Calculations with r2SCAN in the unnamed plane-wave code are used to find which of 11 crystals of four elements has a minimum direct gap of 1.9 eV. Candidates are taken one by one, and a deviation of up to 0.1 eV is accepted.

The volume per atom of each candidate is known from earlier calculations:

| candidate | structure | volume per atom (Å³) |
|---|---|---|
| Li2WSiO6 | P4/m | 9.4 |
| Al3In2As3P2 | R3m | 24.0 |
| SrZr2PbO6 | I-42m | 14.0 |
| Cs2GePbBr6 | Fm-3m | 37.7 |
| Cs2CuBiCl6 | Fm-3m | 28.9 |
| AlIn4As2P3 | R3m | 25.7 |
| LiLaNb2O7 | I-4m2 | 13.5 |
| Sr2TaGaO6 | I4/m | 12.3 |
| GaInGeO4 | R3m | 13.2 |
| AlGaAs2N4 | P3m1 | 14.7 |
| ZrHfGe2O6 | Pmm2 | 13.9 |

In crystals of four elements, as earlier results show, the minimum direct gap mostly falls as the volume per atom rises: a larger volume per atom goes with a smaller minimum direct gap. This guides the search.

The first calculation, for SrZr2PbO6, gives 3.9 eV. Too high. The search moves to a larger volume per atom and takes Cs2CuBiCl6 (28.9 Å³). Its result is 1.9 eV. The result meets the target value 1.9 eV. This crystal is the one sought, found after two runs.